We have 15 crystals that contain phosphorus and want one whose density is 5.27 g/cm³, give or take 0.10 g/cm³. We calculate the density for one candidate after another with PBE in the unnamed plane-wave code. The mean atomic mass is known for each crystal, and we list it below:

\begin{tabular}{lr}
\hline
candidate & mean atomic mass (u) \\
\hline
Ga2InP3 (P-3m1) & 57.86 \\
LaFePO (P4/nmm) & 60.43 \\
KRuP4 (P4/mmm) & 44.01 \\
Al4BSbP2 (Pmn2\_1) & 37.81 \\
GaP2 (rutile) & 43.89 \\
CdSiP2 (I-42d) & 50.61 \\
B3Sb2P (I4/mmm) & 51.15 \\
TaBe2P3 (P-3m1) & 48.65 \\
Ga2P (I4/mmm) & 56.81 \\
Si3P2 (P-3m1) & 29.24 \\
In4P (Pm-3m) & 98.05 \\
AsP2 (Pnnm) & 45.62 \\
InP (P4/mmm) & 72.90 \\
PtP (wurtzite) & 113.03 \\
Ga3InP4 (I4/mmm) & 55.99 \\
\hline
\end{tabular}

If we look at earlier results for crystals that contain phosphorus, a higher mean atomic mass mostly comes with a higher density. We choose the next candidate with that in mind. Our first calculation, for PtP, gives a density of 9.74 g/cm³. The result is above the target, so we go for a lower mean atomic mass. With Ga3InP4, at 55.99 u, we get 5.09 g/cm³. The linear estimate from our last two results points to a mean atomic mass of about 58.20 u. We take Ga2InP3, nearest at 57.86 u, and get 5.19 g/cm³. The calculation for Ga2InP3 gives 5.19 g/cm³, and that meets the target.